The aim of this series is to determine at which thickness of a hydrogen-capped film with (100) faces the minimum direct gap of Si3Sn (P2/m) reaches 0.83 eV, within 0.05 eV. Calculations with r2SCAN in VASP are used to answer this. It should be noted that results can be obtained only at 5.7, 11.4, 17.1 and 22.8 Å.

The initial run was made at 5.7 Å and produced 1.53 eV. The first run used the setting at one end of the range, and its value came out too high. That leaves only the settings on one side, so 11.4 Å is tried next. It gives 0.82 eV. The search is therefore complete, having required two runs in total.